## Search over strain along [010] under uniaxial stress for a target mean nearest-neighbour distance in RbAgAu6S4 (Cm)

For RbAgAu6S4 (Cm), the goal is a mean nearest-neighbour distance of 2.4585 Å within 0.0006 Å, and the strain along [010] under uniaxial stress that gives it is sought through PBE calculations in GPAW. Runs are possible at -1, 0, +1 and +2 % only, so the answer has to be one of these settings.

At 0 %, the first run yields 2.4553 Å. So far the result is too low, and because stretching a crystal usually moves its atoms apart, the search moves to +1 %. There the calculation gives 2.4587 Å.

Here the target of 2.4585 Å is met within the tolerance, after two runs in total. Exactly 2.4585 Å would, by interpolation between the runs, correspond to about +0.94 %.